The search concerns 11 crystals that contain tin, of which one with a band gap of 1.1 eV (within 0.1 eV) is wanted. Each band gap is calculated separately with rev-vdW-DF2 in CP2K 2026.2. Relaxation of the structures had been carried out beforehand with PBE.

Values of the mean atomic mass are known for all candidates and are summarised below.

| candidate | structure | mean atomic mass (u) |
|---|---|---|
| Ag2WSnS6 | R3 | 71.06 |
| CuAg5Sn2 | Pmm2 | 105.04 |
| ZnSnN2 | Pm | 53.03 |
| SnGeSiC | P3m1 | 57.86 |
| Sr2TiSnO6 | I4/m | 43.78 |
| Si5Ge4Sn | R3m | 54.97 |
| Cs4ZrSnI12 | R-3m | 125.80 |
| SiSnC2 | I-42d | 42.70 |
| ZnSnN2 | Pna2_1 | 53.03 |
| Sr2TiSnO6 | P4/m | 43.78 |
| Si4SnC5 | R3m | 29.11 |

Earlier results for crystals that contain tin indicate that a higher mean atomic mass mostly comes with a smaller band gap, and the candidates are chosen with this in mind.

As the first candidate, ZnSnN2 (Pm) is calculated, and its band gap comes out as 0.0 eV. The value lies below the target. The next candidate, Si4SnC5, has a lower mean atomic mass (29.11 u) and yields 1.1 eV. The target value of 1.1 eV is reached with this crystal, after two runs in total.